The question addressed was at which share of Ge replaced by Ti the static permittivity of Ge2N2O (Cmc2_1) attains 8.71, within 0.20. It was answered by r2SCAN calculations performed with the unnamed plane-wave code. Runs are available at 0, 25, 50, 75 and 100 % only.

The starting point was 25 %, for which 7.98 was found.

The first value lies below the target. To establish which way to proceed, a second run was carried out at 0 %. The result was 7.10.

A straight line through the last two runs reaches the target at about 46 %. The nearest available setting, 50 %, was used next and gave 8.83.

This lies within the tolerance, and the search is ended.